Using PBEsol in the unnamed plane-wave code, we search for the biaxial strain in the (001) plane at which the mean nearest-neighbour distance of Zn3HgS4 (P-4m2) comes to 2.3357 Å, allowing a deviation of 0.0010 Å. Our calculations admit no settings other than -2.4, -1.2, 0, +1.2 and +2.4 %.

We begin at 0 % and obtain 2.3503 Å. So far the value is too high. Given that stretching a crystal usually moves its atoms apart, the search turns to -2.4 %, where the calculation yields 2.3361 Å. The value falls within the tolerance, which concludes the search.